This section finds the biaxial strain in the (0001) plane that gives W4Se3S5 (P3m1) a minimum direct gap of 1.153 eV, within 0.010 eV. All runs used r2SCAN+rVV10 as implemented in VASP. Structural relaxation had been done with PBE+D3(BJ) before these calculations. Only -1.5, -1, -0.5 and 0 % are available as settings for the runs.

The run at 0 % gives 1.065 eV.

Since the first run used an extreme setting and came out too low, the search could only continue in one direction. -1 % was next and gave 1.236 eV.

A straight line through the last two runs reaches the target at about -0.51 %. The nearest available setting is -0.5 %, which gives 1.150 eV.

This lies within the tolerance, which ends the search after three runs.